Among 13 crystals of space group I-4m2, one with a shear modulus of 30.96 GPa, within 2.00 GPa, is sought. Calculations use MACE-MPA-0 in MACE, for one candidate at a time.

The mean nearest-neighbour distance of each candidate is known from earlier calculations. The values are listed below.

| candidate | mean nearest-neighbour distance (Å) |
|---|---|
| Al3As2P | 2.432 |
| SrMnCoAs2 | 2.556 |
| Al5As4P | 2.449 |
| B8Sb4As3P | 2.116 |
| TiNbSiGeO8 | 1.765 |
| Ga2InAs2P | 2.485 |
| Si4SnC5 | 1.933 |
| GdV2BiO8 | 1.852 |
| ScBS3 | 2.201 |
| In3SbAs2 | 2.724 |
| GaTlAsP | 2.494 |
| In3As2P | 2.638 |
| Ga3As2P | 2.440 |

The choice follows a trend seen in earlier results for crystals of space group I-4m2. Those with a larger mean nearest-neighbour distance mostly have a lower shear modulus.

1. Al3As2P is calculated first. It gives 37.79 GPa.
2. The result is too high. We turn to a larger mean nearest-neighbour distance and choose GaTlAsP (2.494 Å). It yields 19.62 GPa.
3. The last two results define a straight line. It meets the target at a mean nearest-neighbour distance of about 2.455 Å. Al5As4P, at 2.449 Å, is nearest among those left. It yields 36.92 GPa.
4. Since the result is too high, Ga2InAs2P comes next. Its mean nearest-neighbour distance of 2.485 Å is larger. The calculation gives 30.51 GPa.

The crystal matches the target within the tolerance. The search ends.